At which share of In replaced by Ga does the band gap of InS (single layer) come to 2.368 eV, within 0.040 eV? Calculations with PBE, run in CP2K 2026.2, are used to find out. Calculations are available only at 0, 33.3, 50 and 100 %.

The first run, at 50 %, gives 1.950 eV. Too low, but with only one point the direction is unclear. A second run at 100 % gives 2.365 eV. As this is within the tolerance around the target, the search ends.